### Searching germanium-doped crystals for a crystal with the wanted substitution energy

The task is to find, among 11 germanium-doped crystals, one whose substitution energy is 2.03 eV, within 0.10 eV. I calculate candidates one by one with MACE-MPA-0+D3(BJ) in MACE 0.3.16.

Earlier calculations give the distance to the site's neighbours for each candidate, listed below.

| candidate | crystal structure | defect | mean distance to neighbours (Å) |
|---|---|---|---|
| ScInN2 | R-3m | Ge-doped, +1.2% biaxial strain in the (0001) plane, cell of 28 atoms | 2.48 |
| Si2N2O | Cmc2_1 | Ge-doped, cell of 30 atoms | 1.81 |
| GaInSeS | P3m1 | Ge-doped, cell of 32 atoms | 2.42 |
| AlInCdO4 | R3m | Ge-doped, cell of 28 atoms | 1.89 |
| In3P2N | Pm | Ge-doped, cell of 24 atoms | 2.56 |
| Ga2SeS | P-6m2 | Ge-doped, cell of 32 atoms | 2.39 |
| Mg4Si3SnN8 | C2 | Ge-doped, cell of 32 atoms | 1.89 |
| B3AsP2 | Pmm2 | Ge-doped, cell of 24 atoms | 2.25 |
| GaIn3Se3S | P3m1 | Ge-doped, +3% biaxial strain in the (0001) plane, cell of 32 atoms | 2.56 |
| AlGaIn2O6 | P-6m2 | Ge-doped, cell of 40 atoms | 1.87 |
| GaIn5S6 | – | Ge-doped, sheet, cell of 36 atoms | 2.41 |

For germanium-doped crystals, earlier results show the substitution energy mostly falling as the distance to the site's neighbours rises. I use this to pick the next candidate. My first calculation is for Ge-doped Si2N2O and gives 2.87 eV. That is too high, so I take a crystal with a larger distance to the site's neighbours next: Ge-doped AlInCdO4, whose distance to the site's neighbours is 1.89 Å. It gives 3.32 eV. With Ge-doped AlInCdO4, the result gets worse instead of better, so the distance to the site's neighbours does not settle everything. Since the result lies above the target, I pick Ge-doped B3AsP2, whose distance to the site's neighbours is larger at 2.25 Å. It gives 2.04 eV. This meets the target 2.03 eV within the tolerance, and the search ends with this crystal.